Calculations with the unnamed plane-wave code at the r2SCAN+D3(BJ) level are employed to determine the share of Nb replaced by Bi at which the lattice parameter b of NbSeS (Pm) equals 3.5052 Å within 0.0100 Å. It should be kept in mind that the available settings are limited to 0, 8.33, 12.5 and 25 %.

At 12.5 %, the initial calculation yields 3.4605 Å. Being too low, the value calls for a second run to find the direction, and at 0 % this yields 3.3990 Å. The last two results, joined by a straight line, point to a setting of about 21.6 %. The nearest one, 25 %, gives 3.5329 Å. No available setting satisfies the target of 3.5052 Å. The results for the adjacent settings 12.5 % and 25 % lie on either side of it without coming within the tolerance, and the nearer of them, 25 %, gives 3.5329 Å. Interpolating linearly between the two suggests that the target would be reached at about 20.2 %.